Our goal is a volume per atom of 10.66 Å³ for CrReO4 (Immm), within 0.01 Å³, and the setting we can change is the strain along [001] under uniaxial stress. We find it by running PBE calculations in VASP. We cannot choose any setting we like here. The only ones we can run are 0, +0.75, +1.5 and +2.25 %.

As a starting point we choose 0 %, and the calculation gives 10.53 Å³. Let us use what we know from physics. The current value is too low, and stretching a crystal usually gives it more volume. That points us toward +1.5 %, and the calculation gives 10.64 Å³.

The last step went the right way but not far enough, so the next run is at +2.25 %, further on. It gives 10.70 Å³. The search ends without a matching setting. The target of 10.66 Å³ lies between the results for +1.5 % and +2.25 %, which are neighbouring settings, but neither result is within the tolerance. The closer of the two is +1.5 %, with 10.64 Å³. A straight line between the two results would reach the target at about +1.75 %.